## Screening films that contain magnesium for band gap

Given 10 films that contain magnesium, we look for one whose band gap equals 1.1 eV within 0.1 eV, calculating candidates one by one with PBE in VASP. Values of mean nearest-neighbour distance for the candidates, known from earlier calculations, are given in the table.

```
candidate           crystal structure                     film  mean nearest-neighbour distance (Å)
La9Mg2In(111)                       –   9 Å, Mg at the surface                                 3.46
Mg4SnPb(110)                        –  10 Å, Sn at the surface                                 2.94
MgZnO2(110)                    P4/mmm                    4.3 Å                                 2.13
MgZn3Te2S2(11-20)                P3m1                    8.3 Å                                 2.44
La2MgTiO6(010)                 P2_1/c                   11.3 Å                                 2.04
MgSiO3(001)                         –    7 Å, O at the surface                                 1.82
MgCdS2(11-20)                    P3m1                    8.2 Å                                 2.44
Mg2Zn2HgTe5(11-20)                R3m                    9.1 Å                                 2.71
Mg3Ru2(001)                    P4_132                    3.5 Å                                 2.63
MgZn5O6(10-10)                   P31m                    9.9 Å                                 1.95
```

In earlier results for films that contain magnesium, crystals with a larger mean nearest-neighbour distance mostly have a smaller band gap. This rule, which applies to films that contain magnesium, directs the search. The first candidate is La2MgTiO6(010). Its band gap comes out as 2.9 eV. This result is too high. A crystal with a larger mean nearest-neighbour distance is tried next. That is Mg4SnPb(110), with a mean nearest-neighbour distance of 2.94 Å. It gives 0.0 eV. Linear estimate from the last two points: a mean nearest-neighbour distance of about 2.60 Å. The closest remaining candidate is Mg3Ru2(001), at 2.63 Å, which gives 0.0 eV. This is too low, so a crystal with a smaller mean nearest-neighbour distance is tried next: MgZnO2(110), whose mean nearest-neighbour distance is 2.13 Å. It gives 1.2 eV. The target is met by MgZnO2(110), which gives 1.2 eV. This required four runs.